Among 9 point defects in crystals that contain silicon, a crystal with a maximum gap near the Fermi level of 2.0 eV, within 0.1 eV, is sought. Each candidate is calculated in turn with rev-vdW-DF2 using CP2K.

The table lists the change in volume per atom of the candidates, as obtained in earlier calculations.

| candidate | crystal structure | defect | change in volume (%) |
|---|---|---|---|
| Si3Ge5Sn2 | C2 | Al-doped, cell of 30 atoms | 0.85 |
| SrSiO3 | cubic perovskite | Ag-doped, cell of 40 atoms | -0.54 |
| SiGe | Pmma | Sb-doped, cell of 32 atoms | 2.12 |
| BaSi2 | Pnma | Pd-doped, cell of 24 atoms | -1.67 |
| Si7Ge3 | R3m | Sn-doped, cell of 30 atoms | 1.67 |
| SiC | P6_3mc | B-doped, cell of 32 atoms | -1.98 |
| SiSe2 | Ibam | 6.25% Sn | 1.20 |
| GeSiC2 | Amm2 | Bi-doped, cell of 32 atoms | -0.12 |
| SiGe3O8 | P2/m | 8.33% Al | -0.35 |

Among point defects in crystals that contain silicon, those with a larger change in volume per atom have mostly had a smaller maximum gap near the Fermi level in earlier results, and the search uses this as a guide.

First, Al-doped Si3Ge5Sn2 is calculated. Its maximum gap near the Fermi level is 0.3 eV. Too low. Moving to a smaller change in volume per atom, the next candidate is B-doped SiC (-1.98 %), with a result of 2.1 eV. This matches the target within the tolerance, so this crystal is the one sought.